### Which strain along [001] under uniaxial stress gives In2Co (Fddd) the wanted volume per atom

Problem: at which strain along [001] under uniaxial stress does the volume per atom of In2Co (Fddd) reach 18.523 Å³, within 0.020 Å³? I answer this with MACE-MPA-0 calculations in MACE. The settings available to me are -1.5, -0.75, 0, +0.75 and +1.5 %, and nothing in between.

I start at 0 %, which gives 18.432 Å³. The result is too low. I know that stretching a crystal usually gives it more volume, so the next setting is +1.5 %. It gives 18.591 Å³. A linear estimate from the last two runs puts the target at about +0.86 %. I use the nearest setting, +0.75 %, and obtain 18.510 Å³. This satisfies the tolerance, so no further run is needed.